## Mg2Si (antifluorite): setting the minimum optical phonon frequency by pressure

Calculations with PET-OMAD-S, run in UPET, are used to find the pressure at which Mg2Si (antifluorite) has a minimum optical phonon frequency of 269.1 cm⁻¹ to within 2.0 cm⁻¹. Calculations are restricted to 0, 2, 4 and 6 GPa, with no values in between.

Starting at 4 GPa gives 280.5 cm⁻¹.

As the value is too high and the direction is not yet known, the next run is at 0 GPa. It yields 256.1 cm⁻¹.

Drawing a straight line through the last two results gives about 2.1 GPa, so the next run is at 2 GPa, the nearest setting. It gives 269.9 cm⁻¹.

That is close enough to 269.1 cm⁻¹, and the search finishes here.